Calculations with PBEsol in SIESTA are used to find, among 10 films that contain tantalum, a crystal with an ionisation energy of 6.8 eV, within 0.1 eV. The candidates are treated one at a time.

Previous calculations have established the band gap of each candidate. The table below presents these values.

```
candidate,crystal structure,film,band gap (eV)
TaAlO4(001),P2/c,7.3 Å,2.9
TaCuS3(001),Pnma,17.5 Å,0.4
ScTaO4(001),P2/c,7.6 Å,3.0
TaAgO3(11-20),R-3c,8.2 Å,1.8
MgTa2O6(100),P4_2/mnm,7.1 Å,3.1
Ta2O5(010),Pmmn,13.0 Å,0.8
YTaO4(100),P2_1,15.3 Å,2.8
TaAgS3(001),Pnma,18.4 Å,0.4
Li2TaNbO6(010),Amm2,13.1 Å,3.3
TaSeN(010),P2_1/c,5.7 Å,0.5
```

In selecting candidates, use is made of the observation, based on earlier results for films that contain tantalum, that a larger band gap is mostly associated with a higher ionisation energy.

As the first candidate, Li2TaNbO6(010) is calculated, yielding an ionisation energy of 7.6 eV.

To lower the result, a candidate with a smaller band gap is selected, namely TaAgO3(11-20) (1.8 eV). It yields 5.9 eV.

A linear estimate from the last two results puts the target near a band gap of 2.6 eV. The closest remaining candidate is YTaO4(100) (2.8 eV), which yields 6.7 eV.

The deviation from the target lies within the tolerance. This crystal is accordingly the one sought, found after three runs.